We require the biaxial strain in the (0001) plane that brings the mean nearest-neighbour distance of CoRu6Mo3 (P3m1) to 2.6056 Å (tolerance 0.0005 Å). Runs were made with the unnamed plane-wave code at the PBEsol level. For this study, calculations are possible at -2.25, -1.5, -0.75 and 0 % and at no other setting.

The first run, at 0 %, gives 2.6160 Å. The result stands too high, and stretching a crystal usually moves its atoms apart. On that basis −1.5 % is chosen next and gives 2.6117 Å. Moving the right way, but not far enough: the search continued to −2.25 %, giving 2.6055 Å. This meets the target of 2.6056 Å within tolerance. The search is complete after three runs.